The target for Au (fcc) is a shear modulus of 21.35 GPa, within 0.60 GPa. The setting to find is the pressure, and PET-OMAD-S calculations in UPET are used for it. Calculations can be done at 0, 3, 6 and 12 GPa and at no other setting.

Run one is at 0 GPa and yields 17.57 GPa. Too low on the first run, at the edge of the range. Only one direction is left to search. With 6 GPa, the result is 24.46 GPa.

A linear estimate from the last two points puts the target near 3.3 GPa. We run the closest available setting, 3 GPa, and get 21.14 GPa. This meets the target, and we stop.